**Finding the pressure that gives Zn2CdHgS4 (Cm) a target minimum direct gap**

Task: find the pressure at which the minimum direct gap of Zn2CdHgS4 (Cm) reaches 1.33 eV, within 0.01 eV. Each run calculates the minimum direct gap with r2SCAN in VASP. The available settings are 0, 1.5, 3 and 6 GPa. Runs at other settings are not possible.

The first run, at 6 GPa, gives 1.44 eV. The first run used an end of the available range and gave a value above the target. Only settings on one side remain, so 3 GPa is run next. It gives 1.37 eV. The linear estimate from the last two runs is about 1.3 GPa. The next run uses the nearest available setting, 1.5 GPa, and gives 1.33 eV. This meets the target 1.33 eV within the tolerance. The search ends here, after three runs.